**A target band gap among crystals that contain nitrogen**

A band gap of 0.382 eV, within 0.090 eV, is the target for a search among 10 crystals that contain nitrogen. Each candidate is calculated in turn with revPBE in Quantum ESPRESSO 7.5. The calculations were performed on structures relaxed in advance with r2SCAN.

The mean atomic mass is already known for each candidate and is listed below.

| candidate | structure | mean atomic mass (u) |
|---|---|---|
| Al3P2N | P3m1 | 26.15 |
| TiMoN | I-4m2 | 52.61 |
| Sc3Ga5N8 | P3m1 | 37.22 |
| Sc6AlIn3N10 | Amm2 | 39.06 |
| V3Al2N | P4_132 | 36.80 |
| Sc3Al2N5 | I4/mmm | 25.89 |
| Al3Ga5N8 | P3m1 | 33.85 |
| HfNb3N4 | Imm2 | 64.15 |
| ZrHf3C3N | Pmmm | 84.59 |
| HfNb3N4 | C2/m | 64.15 |

Earlier results for crystals that contain nitrogen show that those with a higher mean atomic mass mostly have a smaller band gap. For crystals that contain nitrogen, this is used to guide the choice.

Calculation of the first candidate, HfNb3N4 (C2/m), yields 0.000 eV. With the result too low, TiMoN is calculated next, as its mean atomic mass of 52.61 u is lower. The value obtained is 0.000 eV. As the last value lies below the target, Sc6AlIn3N10, with a lower mean atomic mass of 39.06 u, follows. It yields 0.457 eV. The target of 0.382 eV is met, so this is the crystal that was looked for.